The pressure at which the electron mean free path at 300 K of MgAg (CsCl type) equals 35.71 nm, to within 0.50 nm, is found by calculations in the unnamed plane-wave code with PBEsol. Admissible settings: 0, 5, 10 and 15 GPa. No intermediate values can be computed.

First run: 0 GPa, result 25.44 nm. The first run lies at a limit of the range, and its result is too low. Only one direction is left. The run at 5 GPa gives 29.78 nm. A straight line through the last two runs reaches the target at about 11.8 GPa. The nearest available setting is 10 GPa, which gives 33.10 nm. Fitting a straight line to the last two runs gives roughly 13.9 GPa. The closest setting is 15 GPa, where the value is 35.78 nm. The result lies within the tolerance, and the search stops here, after four runs.